## Finding the strain along [010] under uniaxial stress that gives Ti2IrRuO8 (Cmm2) a chosen density

The question here is at which strain along [010] under uniaxial stress the density of Ti2IrRuO8 (Cmm2) reaches 6.689 g/cm³, within 0.005 g/cm³. We answer it with PBE calculations in VASP 6.6.1. For this question the available settings are -3, -2, -1 and 0 %. Intermediate values cannot be run.

At 0 %, the first calculation gives 6.628 g/cm³. The result so far is too low, and stretching a crystal usually lowers its density. On that basis the search continues with -2 %, which returns 6.690 g/cm³. With 6.690 g/cm³ at -2 %, the target is met after two runs. Interpolation between the runs puts exactly 6.689 g/cm³ at roughly -1.97 %.